### Identification of a crystal with a given minimum direct gap from among films that contain nitrogen

Using r2SCAN in VASP, the minimum direct gap is calculated for one candidate after another, in order to find which of 11 films that contain nitrogen reaches 0.50 eV within 0.10 eV. The table below lists the mean nearest-neighbour distance of each candidate, as obtained in earlier calculations.

| candidate | crystal structure | film | mean nearest-neighbour distance (Å) |
|---|---|---|---|
| AlGa2B3N6(010) | Cm | 4.3 Å | 1.5787 |
| B3P2N(100) | Imm2 | 9.0 Å | 1.6676 |
| AlN(110) | zinc blende | 4.7 Å | 1.8161 |
| Al3As2N(110) | – | 12 Å, N at the surface | 2.1917 |
| GaBN2(11-20) | P3m1 | 7.2 Å | 1.6033 |
| AlGaAsN(11-20) | R3m | 7.1 Å | 2.0011 |
| Al2PN(11-20) | P3m1 | 5.2 Å | 1.9578 |
| Na3PN2O6(010) | Imm2 | 5.2 Å | 1.5954 |
| KCSN(010) | Pbcm | 9.9 Å | 1.7060 |
| Mg3BN3(110) | P4/mmm | 4.4 Å | 1.7451 |
| Sc3In2N5(010) | Immm | 9.1 Å | 2.2351 |

Among films that contain nitrogen, the minimum direct gap has in earlier results mostly fallen as the mean nearest-neighbour distance rises, and the search is guided accordingly. The first candidate is Na3PN2O6(010), whose minimum direct gap comes out as 2.99 eV. The value is too high. Taking Al3As2N(110) next, whose mean nearest-neighbour distance is 2.1917 Å and thus larger, gives 0.25 eV. To raise the result, the search moves to a smaller mean nearest-neighbour distance: AlGaAsN(11-20), with 2.0011 Å, gives 0.76 eV. Since the required mean nearest-neighbour distance should lie between 2.0011 Å and 2.1917 Å, as the results and the guiding rule indicate, and since no untried candidate has a mean nearest-neighbour distance in that interval, the search closes without a result. The closest value found was Al3As2N(110)'s, 0.25 eV.